Among 9 crystals that contain zinc, I looked for one with a band gap of 0.85 eV, within 0.04 eV. I calculated the band gap with PBEsol in Quantum ESPRESSO 7.5, one candidate at a time. The structures used here had already been relaxed with PBE. The table below gives the known mean atomic mass of every candidate.

| candidate | structure | mean atomic mass (u) |
|---|---|---|
| ZnS | zinc blende | 48.7 |
| ZnPdO2 | Pmna | 50.9 |
| Zn2BeHgS4 | P3m1 | 58.6 |
| ZnCd3Sn2Se5S | P3m1 | 88.9 |
| ZnCdHgTe3 | P3m1 | 126.9 |
| CaZnAsI | Pmm2 | 76.8 |
| Zn3Te2S | I-4m2 | 80.6 |
| MgZn2CdO4 | P3m1 | 41.4 |
| Zn5Hg3Se8 | Pm | 97.5 |

For crystals that contain zinc, the earlier data suggest a pattern: the mean atomic mass and the band gap mostly move in opposite directions. So when I needed a smaller band gap, I looked at candidates with a higher mean atomic mass.

I started with CaZnAsI, whose band gap came out as 1.06 eV. The value lies above the target, so I went on to ZnCd3Sn2Se5S, whose mean atomic mass is higher (88.9 u). It gave 0.40 eV. A linear estimate from the last two results points to a mean atomic mass of about 80.7 u. Among those left, Zn3Te2S with 80.6 u comes closest, and its result was 0.87 eV. That matches the target of 0.85 eV within the tolerance, which makes this crystal the one sought. The search took three runs.